Calculations with PBE in SIESTA are used to find the share of Ba replaced by Sr at which Ba2In2O5 (Ima2) has a mean nearest-neighbour distance of 2.2046 Å, within 0.0020 Å. No settings other than 0, 25, 50, 75 and 100 % can be used for runs.

At 100 %, a value of 2.1997 Å is obtained in the first run.
The first run was made at one end of the available settings, and its value was too low. Only settings on one side remain, so 75 % was run next. It gave 2.2118 Å.
2.2046 Å is bracketed by the results for 75 % and 100 %, two neighbouring settings, but neither result is within the tolerance, so no setting is found. The nearest result, 2.1997 Å, was obtained for 100 %. Interpolation along a straight line between the two gives about 90 %.